The aim is to find the biaxial strain in the (0001) plane at which the strain normal to the plane of ZnCdO2 (P3m1) reaches 2.25 %, within 0.20 %. Calculations with PET-OMAD-S in UPET are used to answer this. Calculations are available only at the settings -2.4, -1.2, +1.2 and +2.4 %.

At +2.4 %, the first calculation yields −2.39 %. At this stage the value was too low. It is known that a crystal that is stretched in a plane usually gets thinner across it. The search therefore turned to +1.2 %, and the result was −1.12 %. A straight line through the last two runs reaches the target at about −2.0 %. The nearest available setting is −2.4 %, which gives 2.39 %. This meets the target of 2.25 % within the tolerance, and the search concludes after three runs.

The table below lists all runs described above, in the order in which they were carried out.

| strain (%) | normal strain (%) |
|---|---|
| 2.4 | −2.39 |
| 1.2 | −1.12 |
| −2.4 | 2.39 |